**Matching a set substitution energy within mercury-doped crystals**

Candidates: 11 mercury-doped crystals. Target: a substitution energy of 5.091 eV, within 0.200 eV. Method MACE-MPA-0, code MACE 0.3.16, one candidate per run. From earlier calculations, the distance to the site's neighbours values are as follows.

```json
[
  {"candidate": "Li2TaNbO6", "crystal structure": "R3", "defect": "Hg-doped, cell of 40 atoms", "mean distance to neighbours (Å)": 2.4330},
  {"candidate": "CdO", "crystal structure": "rock salt", "defect": "Hg-doped, cell of 32 atoms", "mean distance to neighbours (Å)": 2.4432},
  {"candidate": "AlInBAs3", "crystal structure": "P3m1", "defect": "Hg-doped, cell of 24 atoms", "mean distance to neighbours (Å)": 2.5968},
  {"candidate": "Ga4B2SbP5", "crystal structure": "P3m1", "defect": "Hg-doped, cell of 48 atoms", "mean distance to neighbours (Å)": 2.4651},
  {"candidate": "Li7NbO6", "crystal structure": "R3", "defect": "Hg-doped, cell of 28 atoms", "mean distance to neighbours (Å)": 2.3636},
  {"candidate": "Ga2In2SbAs3", "crystal structure": "R3m", "defect": "Hg-doped, cell of 32 atoms", "mean distance to neighbours (Å)": 2.6778},
  {"candidate": "Zn4CdTe4Se", "crystal structure": "Imm2", "defect": "Hg-doped, cell of 50 atoms", "mean distance to neighbours (Å)": 2.7970},
  {"candidate": "YZn", "crystal structure": "CsCl type", "defect": "Hg-doped, cell of 32 atoms", "mean distance to neighbours (Å)": 3.1695},
  {"candidate": "GaCuSe2", "crystal structure": "I-42d", "defect": "Hg-doped, cell of 32 atoms", "mean distance to neighbours (Å)": 2.6755},
  {"candidate": "Cu2ZnSnSe4", "crystal structure": "I-42m", "defect": "Hg-doped, cell of 32 atoms", "mean distance to neighbours (Å)": 2.6846},
  {"candidate": "AlAgSe2", "crystal structure": "I-42d", "defect": "Hg-doped, cell of 32 atoms", "mean distance to neighbours (Å)": 2.6847}
]
```

Among mercury-doped crystals, a larger distance to the site's neighbours mostly goes with a lower substitution energy, according to earlier results. The search uses this.

The search starts with Hg-doped Li2TaNbO6, which gives 4.709 eV. Too low. The next choice is Hg-doped Li7NbO6, whose distance to the site's neighbours is smaller at 2.3636 Å. It yields 5.046 eV. This is the crystal sought, and the search ends.